Tuning the density of TaNbO5 (C2/m) by strain along [010] under uniaxial stress

Using VASP 6.6.1 with r2SCAN, runs at several values of the strain along [010] under uniaxial stress are made until the density of TaNbO5 (C2/m) is within 0.009 g/cm³ of 6.235 g/cm³. Runs are available only at the following settings: -3.6, -2.4, -1.2 and 0 %.

The first calculation is done at 0 % and comes out at 6.064 g/cm³. At this point the value is too low. We know that stretching a crystal usually lowers its density. Following that, the next choice is -1.2 %, and the result is 6.114 g/cm³. A straight line through the last two runs reaches the target at about -4.1 %. The nearest available setting is -3.6 %, which gives 6.240 g/cm³. That is within the tolerance of the target, so the search ends after three runs in total.